Steering Cs2AgBiBr6 (Fm-3m) towards a target energy above the undeformed crystal through the uniaxial strain along z

We set out to find which uniaxial strain along z gives Cs2AgBiBr6 (Fm-3m) an energy above the undeformed crystal of 0.8 meV/atom, within 0.1 meV/atom, by calculating with PBE in the unnamed plane-wave code. Any answer has to come from a short list, since runs are available at +0.75, +1.5, +2.25 and +3 % and nowhere in between.

At +2.25 %, the starting point, the result is 1.7 meV/atom. At this point the value is too high. It is well established that the energy rises as the crystal is deformed further, so +0.75 % is the sensible next step. It gives 0.2 meV/atom. With the target caught between the runs at +0.75 % and +2.25 %, the natural next step is +1.5 %, between the two, which yields 0.8 meV/atom. The search is over: the run at +1.5 % gives 0.8 meV/atom, which meets the target of 0.8 meV/atom. It took three runs.